In this exercise, the mean nearest-neighbour distance of 13 crystals that contain phosphorus is calculated candidate by candidate with LDA in CP2K 2026.2, until one is found at 2.43 Å within 0.02 Å.

The table below gives the mean atomic mass of every candidate, which is known beforehand.

<table>
<tr><th>candidate</th><th>mean atomic mass (u)</th></tr>
<tr><td>MgCuPBr (R3m)</td><td>49.7</td></tr>
<tr><td>In6Sb2AsP3 (P3m1)</td><td>91.7</td></tr>
<tr><td>Al2Ga3AsP4 (R3m)</td><td>46.2</td></tr>
<tr><td>ZrCoP (half-Heusler)</td><td>60.4</td></tr>
<tr><td>GaIn2BiP2 (P3m1)</td><td>95.0</td></tr>
<tr><td>AlGaAsP (I2_12_12_1)</td><td>50.7</td></tr>
<tr><td>Cd4P2Se (P-6m2)</td><td>84.4</td></tr>
<tr><td>In4As3P (Amm2)</td><td>89.4</td></tr>
<tr><td>InBP2 (P3m1)</td><td>46.9</td></tr>
<tr><td>AlPS4 (P222)</td><td>31.0</td></tr>
<tr><td>AlB3P4 (P-6m2)</td><td>22.9</td></tr>
<tr><td>Ga4P3 (R-3m)</td><td>53.1</td></tr>
<tr><td>KTiPCl (R3m)</td><td>38.3</td></tr>
</table>

Among crystals that contain phosphorus, a higher mean atomic mass has mostly gone together with a larger mean nearest-neighbour distance in earlier results. We use this tendency to choose among the candidates.

We begin with In4As3P, for which the calculation gives 2.58 Å. This is too high, so a crystal with a lower mean atomic mass is taken next: ZrCoP, with a mean atomic mass of 60.4 u. It gives 2.42 Å. The value is within the tolerance of the target, and this crystal is the one sought.